### Search among crystals that contain oxygen for a wanted effective electron mass

Calculations with HSE06 (VASP 6.6.1) were run on one candidate after the other to find which of 10 crystals that contain oxygen has an effective electron mass of 0.15 mₑ, with a tolerance of 0.01 mₑ.

Each candidate's minimum direct gap has been obtained in earlier calculations. The values are summarised in the following table.

| candidate | minimum direct gap (eV) |
|---|---|
| BaO (rock salt) | 3.326 |
| LaAuO2 (Pnnm) | 3.381 |
| CuScO2 (R-3m) | 3.707 |
| TiZnO3 (I4/mcm) | 3.141 |
| MgSiO3 (R-3) | 8.309 |
| CdTiO3 (I4/mcm) | 3.296 |
| Ag2HgSiTe3O (Cm) | 1.330 |
| Ba2TiPbO6 (Fm-3m) | 3.133 |
| Mg2ZnCdO4 (P3m1) | 2.266 |
| SnO2 (Fd-3m) | 3.702 |

The choice of candidates was guided by earlier results for crystals that contain oxygen, in which those with a larger minimum direct gap mostly show a larger effective electron mass.

1. For SnO2, the first candidate, the result is 0.30 mₑ.
2. The value lies above the target. The search therefore moves to Ag2HgSiTe3O, whose minimum direct gap of 1.330 eV is smaller, and obtains 0.16 mₑ.

This matches 0.15 mₑ within the tolerance, and the search ends with this crystal.